The pressure is sought at which Ba2NbBiO6 (P4/mmm) has a lattice parameter a of 4.281 Å, with a tolerance of 0.005 Å. Calculations with r2SCAN in VASP decide the question. Only the settings 0, 2.5, 5, 7.5 and 10 GPa can be computed.

Starting at 0 GPa, the result is 4.295 Å.

The current result is too high, and pressure usually shortens the lattice parameters. The search therefore moves to 2.5 GPa. Result: 4.270 Å.

The target 4.281 Å is bracketed by the results for the adjacent settings 0 GPa and 2.5 GPa, and neither result is within the tolerance. Of the two, 2.5 GPa comes closer, at 4.270 Å. Interpolating linearly, the target would be reached near 1.4 GPa.